The question was at which strain along [100] under uniaxial stress the band gap of Li4ScNbN4 (P2/m) reached 0.96 eV, within 0.01 eV. It was answered with PBE calculations in SIESTA 5.4.2. Before these calculations, all structures had been relaxed with PBEsol. Runs were available for -3, -2, -1 and 0 %, and only for these.

At 0 %, the starting point, the result was 0.91 eV.

With the first run at the end of the range and its value too low, only one direction was left to search. The run at −1 % followed and returned 0.93 eV.

The direction was right but the target was not yet reached, so a run at −2 % followed, giving 0.96 eV.

The search ended here, since the result was within the tolerance.